This entry documents a search for the strain along [11-20] under uniaxial stress at which NbS (NiAs type) attains a volume per atom of 15.752 Å³ (tolerance 0.009 Å³), using optB88-vdW in CP2K. Calculations are available only at the following settings: -2.25, -1.5, -0.75 and 0 %.

At 0 %, the initial calculation yields 15.767 Å³. As stretching a crystal usually gives it more volume, and the value obtained so far was too high, the search continued with -1.5 %. The result was 15.682 Å³. With the target enclosed by the runs at -1.5 % and 0 %, the next calculation is at -0.75 %, which gives 15.724 Å³. For this entry no available setting is accepted. The target, 15.752 Å³, falls between the results at -0.75 % and 0 %, two neighbouring settings, and neither is within the tolerance. The closest value, 15.767 Å³, comes from 0 %. On a straight line between the two results the target corresponds to about -0.26 %.

A complete list of the runs described above follows, arranged in the order of execution.

| strain (%) | volume per atom (Å³) |
|---|---|
| 0 | 15.767 |
| -1.5 | 15.682 |
| -0.75 | 15.724 |